The lattice parameter c of Al8Sn3C3 (C2/m) depends on the pressure. Using PET-OMAD-S in UPET 0.3.1, we search for the setting that brings it to 6.99 Å, within 0.01 Å. Each run must use one of the following settings: 0, 2.5, 5 and 7.5 GPa.

At 0 GPa, the calculation yields 7.22 Å. It is known that pressure usually shortens the lattice parameters. With the present value too high, the search therefore continues with 2.5 GPa, and the result is 7.09 Å. A straight line through the last two runs reaches the target at about 4.4 GPa. The nearest available setting is 5 GPa, which gives 7.04 Å. From the last two runs, a linear estimate gives about 7.5 GPa. The next run is made at 7.5 GPa, the setting closest to it, with the result 6.98 Å. The result falls within the tolerance, and the search stops after four runs.